### W2Mo2BP (P2_1): strain along [100] under uniaxial stress required for a given volume per atom

Objective: a volume per atom of 14.050 Å³ ± 0.007 Å³ for W2Mo2BP (P2_1), reached by adjusting the strain along [100] under uniaxial stress. Method: PET-MAD-S 1.6, run in UPET. Calculations are restricted to the settings 0, +0.5, +1 and +1.5 %.

The initial calculation is made at 0 % and returns 14.031 Å³. The result so far is too low, and stretching a crystal usually gives it more volume. On that basis the search continues with +1 %, which returns 14.095 Å³.

A straight line through the two latest points meets the target near +0.30 %, so +0.5 % is chosen. Result: 14.064 Å³. No available setting meets the target. Settings 0 % and +0.5 % are adjacent and bracket 14.050 Å³, yet both miss it by more than the tolerance. Closest result: +0.5 %, with 14.064 Å³. A straight line between the two results crosses the target near +0.29 %.

For reference, the following table gives every run made so far, in chronological order.

```
strain (%),volume per atom (Å³)
0,14.031
1,14.095
0.5,14.064
```